### Finding the thickness of a hydrogen-capped film with (11-20) faces that gives Ge (P6_3/mmc) a chosen band gap

Calculations with HSEsol in VASP 6.6.1 are used to find the thickness of a hydrogen-capped film with (11-20) faces at which Ge (P6_3/mmc) has a band gap of 2.049 eV, to within 0.090 eV. Before these calculations, the structures were relaxed with a different method, PBEsol. The choice is limited to 4, 6, 8 and 10 Å, because runs were possible only at these settings.

At 6 Å, the first calculation gives 2.612 eV. Because the value is too high and one run gives no direction, a second calculation is done at 10 Å. The result is 1.711 eV.

The runs at 6 Å and 10 Å enclose the target, so we continue at 8 Å in between. This gives 2.038 eV. This is within the tolerance, so the search ended after three runs.

The following table gives every run from this section in the order of calculation.

| thickness (Å) | band gap (eV) |
|---|---|
| 6 | 2.612 |
| 10 | 1.711 |
| 8 | 2.038 |